# Target strain normal to the plane for ZrMo2N3 (P6_322) and the biaxial strain in the (11-20) plane that yields it

For ZrMo2N3 (P6_322), the biaxial strain in the (11-20) plane is changed until the strain normal to the plane comes to -1.00 %, within 0.20 %. Method: LDA. Program: VASP. Runs are available only at -2.4, -1.2, +1.2 and +2.4 %.

First run: -1.2 %, giving 1.21 %. The value is too high, and a crystal that is stretched in a plane usually gets thinner across it. So +1.2 % comes next. It gives -1.11 %. This meets the target of -1.00 %. No further runs.